**Searching crystals of space group C2/m for a given longitudinal speed of sound**

Among 9 crystals of space group C2/m, the goal is a longitudinal speed of sound of 5.9 km/s, within 0.2 km/s. Candidates are calculated individually with PET-MAD-S 1.6 using UPET. Earlier calculations give the volume per atom for every candidate, listed below.

```
candidate	volume per atom (Å³)
TiAl6W	15.14
Ta3V2C5	10.33
Zn3Sb2S2Cl8	24.24
ScAl4InN6	9.53
Zr2TiNbN4	11.15
Sc8TeSe7	21.00
Sn5PbTe6	33.02
ZrTa5C6	11.40
Cu5AuSn6	19.41
```

Among crystals of space group C2/m, the earlier results show a trend: a larger volume per atom mostly comes with a lower longitudinal speed of sound. This tells us where to look. The first candidate, Zn3Sb2S2Cl8, gives 3.5 km/s. The value is below the target. A crystal with a smaller volume per atom is needed, so I took ZrTa5C6 (volume per atom of 11.40 Å³), and it gives 5.8 km/s. So this is the one, and the search ends after two runs.